For WO3 (P6/mmm), the strain along [11-20] under uniaxial stress is sought at which the mean nearest-neighbour distance comes to 1.896 Å within 0.001 Å. The runs use r2SCAN in the unnamed code. Calculations are available only at the following settings: -2.4, -1.2, 0, +1.2 and +2.4 %.

A first run is made at 0 %. It gives 1.900 Å. Because stretching a crystal usually moves its atoms apart and the value so far is too high, −1.2 % is the setting to try next. It gives 1.894 Å. Between the adjacent settings −1.2 % and 0 % the result passes through 1.896 Å, but neither setting gives a value within the tolerance. The best available choice is −1.2 %, at 1.894 Å. The target would be reached at about −0.8 % on a straight line between the two results.